Calculations with LDA in SIESTA 5.4.2 are used to find the biaxial strain in the (001) plane at which In2BSbAs2 (Imm2) attains a volume per atom of 23.599 Å³, to within 0.030 Å³. Calculations are available only at the settings -2.25, -1.5, -0.75 and 0 %.

The opening run is made at 0 % and gives 24.005 Å³. It is known that stretching a crystal usually gives it more volume. As the result so far is too high, the search moves to -1.5 %, where the value is 23.600 Å³. This satisfies the tolerance, which concludes the search.